Which of 12 crystals of space group C2/m has a minimum direct gap of 1.185 eV within 0.100 eV is determined by PBE+D3(BJ) calculations in GPAW 26.7.0, one candidate at a time. Each candidate's formation energy, as obtained in earlier calculations, is given in the table.

```
candidate  formation energy (eV/atom)
CdSbS3                        -0.2877
LiBiBr4                       -1.2280
ZnCd2Cl6                      -1.2011
LiBiCl4                       -1.3707
ZnSiO3                        -2.0057
ScAuI4                        -1.0397
MoSeS                         -0.8519
Zr2Hf3S10                     -1.6976
GeP                           -0.0237
NbBiBr8                       -0.9719
In4Se3S                       -0.5134
HfSnSe4                       -0.7994
```

The choice is guided by earlier results for crystals of space group C2/m: where the formation energy is higher, the minimum direct gap is mostly smaller.

1. We start with ZnCd2Cl6, which gives 3.767 eV.
2. The result is too high. Next is GeP, whose formation energy is higher (-0.0237 eV/atom), giving 0.370 eV.
3. Linear estimation from the last two results suggests a formation energy near -0.3062 eV/atom. Among the remaining crystals, CdSbS3 with -0.2877 eV/atom is closest and gives 1.214 eV.

At 1.214 eV, CdSbS3 reaches the target of 1.185 eV. In total, three runs were needed.